A target ionisation energy among films that contain titanium

The question was which of 11 films that contain titanium reaches an ionisation energy of 6.2 eV within 0.1 eV, and we answered it by calculating one candidate at a time with r2SCAN+rVV10 in the unnamed plane-wave code. Earlier calculations provide the mean nearest-neighbour distance for the candidates, as summarised in the table.

| candidate | crystal structure | film | mean nearest-neighbour distance (Å) |
|---|---|---|---|
| TiSi(100) | Pnma | 6.5 Å | 2.43 |
| TiO2(001) | I4_1/amd | 7.2 Å | 1.93 |
| Cs2TiBr3Cl3(11-20) | R3m | 11.1 Å | 2.67 |
| ZrTi3O8(100) | Cmmm | 9.9 Å | 1.89 |
| TiNiGe(110) | half-Heusler | 9.9 Å | 2.37 |
| MgTiO3(0001) | R-3 | 18.5 Å | 1.89 |
| TiGeO4(100) | Cmmm | 12.8 Å | 1.85 |
| KLaTiO4(100) | P4/nmm | 7.6 Å | 2.09 |
| KLaTi2O6(100) | I-42m | 10.9 Å | 1.99 |
| ZrTiO4(100) | Pmma | 3.9 Å | 1.90 |
| Ti3Pb2O8(110) | C2/m | 10.6 Å | 1.94 |

Among films that contain titanium, a larger mean nearest-neighbour distance has mostly gone with a lower ionisation energy in earlier results, and this guides which candidate to try. The first candidate is Ti3Pb2O8(110), whose ionisation energy comes out as 5.7 eV. The value is below the target, and the next candidate therefore has a smaller mean nearest-neighbour distance. For ZrTi3O8(100), with 1.89 Å, the result is 7.7 eV. The last two results, taken on a straight line, call for a mean nearest-neighbour distance near 1.93 Å, and the best match remaining, TiO2(001) with 1.93 Å, gives 6.5 eV. Taken together, the results so far and the rule guiding the search place the wanted crystal at a mean nearest-neighbour distance between 1.93 Å and 1.94 Å, but none of the remaining untried candidates falls in that range. The closest result was that of TiO2(001), at 6.5 eV, so the search ends here after three runs without a match.